Finding the share of Y replaced by La that gives Y3ScO6 (R3) the wanted volume per atom

What we want is the share of Y replaced by La at which Y3ScO6 (R3) has a volume per atom of 14.283 Å³, give or take 0.090 Å³. To find it, we run SevenNet-l3i5+D3(BJ) calculations in SevenNet. The runs available to us cover 0, 33.3, 66.7 and 100 %, and nothing in between.

Our first run is at 0 %, and it returns 13.834 Å³. Because the first run used an extreme setting and undershot, every remaining candidate lies on the same side. Next up is 66.7 %, and it comes out at 14.592 Å³. A straight line through the last two runs hits the target at about 40 %. The nearest available setting is 33.3 %, and there we get 14.247 Å³. And that does it. At 33.3 % the value is 14.247 Å³, close enough to 14.283 Å³, and it took three runs.